For Hf2SiN4 (spinel) we ask which biaxial strain in the (111) plane gives a mean nearest-neighbour distance of 1.9451 Å within 0.0010 Å. The answer comes from a series of PBEsol calculations carried out in VASP. The available settings are 0, +1, +2 and +3 %, and no others can be used for a run.

At 0 %, the starting point, the result is 1.9224 Å. The current value is too low, and since stretching a crystal usually moves its atoms apart, we choose +2 % for the next run. It yields 1.9370 Å. From the last two runs, a straight line suggests +3.1 %. We take the nearest available setting, +3 %, and obtain 1.9453 Å. This is close enough to 1.9451 Å, so the search is complete after three runs.